A search was undertaken among 11 sulfur vacancies for a defect formation energy of 4.0 eV, within 0.1 eV. Candidates are treated individually, with PBE+D3(BJ) in VASP 6.6.1. Earlier calculations provide the maximum shift of a host atom for every candidate, as set out in the following table.

```
candidate	crystal structure	defect	max. shift of a host atom (Å)
TiS3	P2_1/m	S vacancy (site 3 of 3), −1% biaxial strain in the (001) plane, cell of 31 atoms	0.97
ZrSn3S8	C2/m	S vacancy (site 1 of 4), cell of 23 atoms	0.63
Nb2SeS3	P-6m2	S vacancy (site 1 of 3), cell of 35 atoms	0.53
ReMoSn2S8	P3m1	S vacancy (site 2 of 8), cell of 35 atoms	0.16
TaNb3S8	P2/m	S vacancy (site 1 of 4), cell of 23 atoms	0.31
ZrMoS4	Pmma	S vacancy (next to 1 Mo and 2 Zr), cell of 23 atoms	0.32
Ti2Sn2TeS7	Pm	S vacancy (site 7 of 7), cell of 23 atoms	0.78
ZrHfTi2S8	P2/m	S vacancy (next to 2 Hf and 1 Ti), cell of 23 atoms	0.11
ZrHfTa2S8	P2/m	S vacancy (next to 2 Hf and 1 Ta), cell of 23 atoms	0.04
NbW3SeS7	Pm	S vacancy (site 1 of 7), cell of 23 atoms	0.08
ZrHfSe3S	P3m1	S vacancy, +0.75% biaxial strain in the (0001) plane, cell of 23 atoms	0.09
```

Earlier results for sulfur vacancies show that those with a larger maximum shift of a host atom mostly have a lower defect formation energy, and this guides the choice of candidates.

The search started from the S vacancy in ZrMoS4, for which the calculated defect formation energy is 2.4 eV.

As the value is too low, the search moved to a smaller maximum shift of a host atom, taking the S vacancy in ZrHfTa2S8 (0.04 Å). The outcome was 4.0 eV.

This crystal meets the requirement, and the search is accordingly closed.